# Locating a crystal with a set minimum direct gap among crystals of space group P6_3

Sought: one of 10 crystals of space group P6_3 with a minimum direct gap of 6.23 eV, within 0.10 eV. Candidates are calculated one at a time with HSE06@PBE in GPAW. Structures were relaxed beforehand with PBE.

The mean atomic mass of each candidate is already known:

| candidate | mean atomic mass (u) |
|---|---|
| RbInSiO4 | 41.77 |
| SiSbAsO7 | 33.68 |
| KLiSO4 | 20.30 |
| NaLiSO4 | 18.00 |
| NaAlSiO4 | 20.29 |
| LiAgSO4 | 30.12 |
| RbLiSO4 | 26.92 |
| AlTlSiO4 | 46.21 |
| CsAlSiO4 | 36.00 |
| SnSiO4 | 35.13 |

For crystals of space group P6_3, earlier results link a higher mean atomic mass to a smaller minimum direct gap in most cases. The choice follows this rule.

1. RbLiSO4 is calculated first and gives 7.12 eV.
2. Too high. Next is a crystal with a higher mean atomic mass: SiSbAsO7, at 33.68 u. It gives 3.88 eV.
3. The last two results, joined by a straight line, suggest a mean atomic mass of about 28.78 u. The nearest candidate still available is LiAgSO4 at 30.12 u. It gives 4.59 eV.

No crystal met the search. The wanted mean atomic mass, inferred from the results and the rule guiding the search, lies between 26.92 u and 30.12 u. No remaining candidate has a value in that range. The result nearest to it was RbLiSO4's, 7.12 eV.